Finding the right strain along [0001] under uniaxial stress for a target mean nearest-neighbour distance in GeSn2C (P3m1)

Using PET-OMat-S in UPET, I looked for the strain along [0001] under uniaxial stress at which the mean nearest-neighbour distance of GeSn2C (P3m1) equals 2.3455 Å to within 0.0007 Å. Only the following settings could be computed: -1, 0, +1 and +2 %.

At +2 %, the result is 2.3599 Å. So far the value was too high. It is well established that stretching a crystal usually moves its atoms apart, so the next setting to try was 0 %, and it gave 2.3509 Å. The linear estimate from the last two runs is about −1.2 %. The nearest setting I can use is −1 %, which gives 2.3459 Å. Since this is within the tolerance, there was no need for another run.